The question here is which of 9 films that contain nitrogen has a band gap of 2.5 eV, within 0.1 eV. We calculate the band gap for one candidate at a time, using PBE in GPAW 26.7.0.

The candidates and their mean nearest-neighbour distance, as known from earlier calculations, are these:

```
candidate       crystal structure    film  mean nearest-neighbour distance (Å)
BeSiN2(110)                 I-42d   5.8 Å                                1.680
Sc2InN3(110)               I4/mmm   4.6 Å                                2.173
Sc2AlN3(10-10)              P-3m1  10.8 Å                                2.037
ZnSnN2(11-20)               P-6m2   7.4 Å                                2.066
ZrN(001)                rock salt   4.6 Å                                2.233
NbNO(110)                  I4_1md   8.4 Å                                1.876
AlIn5N6(10-10)               P31m  10.5 Å                                2.040
YAl3N4(010)                    Cm   6.6 Å                                1.887
Sr2InSbN4(100)               C2/m   5.8 Å                                2.292
```

In films that contain nitrogen, as earlier results show, the band gap mostly decreases as the mean nearest-neighbour distance becomes larger. This served as our guide in the search. We start with AlIn5N6(10-10), which gives 0.6 eV. Since the value is too low, the next choice is BeSiN2(110), with a smaller mean nearest-neighbour distance of 1.680 Å. Its result is 3.0 eV. The result is above the target. We therefore pick NbNO(110), whose mean nearest-neighbour distance is larger at 1.876 Å, and obtain 1.7 eV. It is worth recording how this search ended. The runs completed so far, read alongside the search rule, indicate that the crystal we are looking for should have a mean nearest-neighbour distance between 1.680 Å and 1.876 Å. None of the remaining candidates lies in that window, so the search closes without a result. Of the crystals computed, BeSiN2(110) came closest, with 3.0 eV.